At which pressure does the basal-plane product of resistivity and mean free path of HfB2 (P6/mmm) come to 20.675 ×10⁻¹⁶ Ω m², within 0.020 ×10⁻¹⁶ Ω m²? We answer this with PBEsol calculations in the unnamed code. Calculations are only available at the following settings: 0, 2.5, 5, 7.5 and 10 GPa.

We start at 0 GPa, which gives 20.910 ×10⁻¹⁶ Ω m².

A first run at the outermost setting gave a value that was too high. The only way to go from there is toward the other end, so we tried 5 GPa next and got 20.671 ×10⁻¹⁶ Ω m².

With that, the result is within the tolerance and the search is done.